**Search among crystals of three elements for a target bulk modulus**

Which of 12 crystals of three elements has a bulk modulus of 228.31 GPa, within 7.00 GPa? Candidates are calculated one after another with PET-OMAD-S in UPET 0.3.1.

For each candidate, the mean nearest-neighbour distance from previous calculations is shown in the table below.

```
candidate          mean nearest-neighbour distance (Å)
LiGaC (P6_3/mmc)                                2.1981
BaLiAs (P6_3/mmc)                               2.9096
Sc2AlN3 (C2/m)                                  2.1167
NbVC2 (Fd-3m)                                   2.1220
ZnCd3Se4 (Pm)                                   2.5391
WMoO6 (R-3m)                                    1.8986
TiTaC (Imma)                                    2.1198
Cu3Ag3Sn2 (Pm)                                  2.7430
Ge5Sn2S7 (C2/m)                                 2.6144
Ta3SiC4 (P-43m)                                 1.9737
MgAlAg2 (Heusler)                               2.7862
TaSi5Ge6 (Pmm2)                                 2.4094
```

Earlier results for crystals of three elements show that those with a larger mean nearest-neighbour distance mostly have a lower bulk modulus. This is used to guide the choice of candidates. The search starts with Ge5Sn2S7, for which 57.23 GPa is obtained. This is too low, so a crystal with a smaller mean nearest-neighbour distance is taken next: Ta3SiC4, with 1.9737 Å. It gives 219.70 GPa. From a straight line through the two latest results, a mean nearest-neighbour distance of about 1.9397 Å is expected. Of the remaining crystals, WMoO6 (1.8986 Å) is nearest, giving 224.14 GPa. This matches 228.31 GPa within the tolerance, so the search is concluded with this crystal.